### Search over the biaxial strain in the (0001) plane for a target density of AgBiO2 (R-3m)

The biaxial strain in the (0001) plane at which the density of AgBiO2 (R-3m) reaches 7.547 g/cm³, within 0.007 g/cm³, is sought by calculations with PBE in VASP. No settings other than 0, +0.5, +1 and +1.5 % were considered in the runs.

The search is started at 0 %, which gives 7.643 g/cm³. So far the value is too high. +1 % is tried next, since stretching a crystal usually lowers its density. It gives 7.551 g/cm³. With this, the tolerance is satisfied. In total, two runs were made.